The task: find the biaxial strain in the (0001) plane at which TiSi2C3 (P3m1) has a band gap of 1.20 eV, within 0.01 eV. We calculate with WC in ABINIT 10.8.3. The calculations start from crystal structures that PBEsol has already relaxed. Here the calculation accepts only a few settings, namely -1.5, -0.75, 0, +0.75 and +1.5 %.

The first run, at 0 %, gives 1.24 eV. The value lies above the target. A single run gives no direction, so we add a second run at +0.75 %, which gives 1.25 eV. The last step goes the wrong way, so we try -0.75 %, on the other side. It gives 1.20 eV. After three runs, -0.75 % gives 1.20 eV, which meets the target.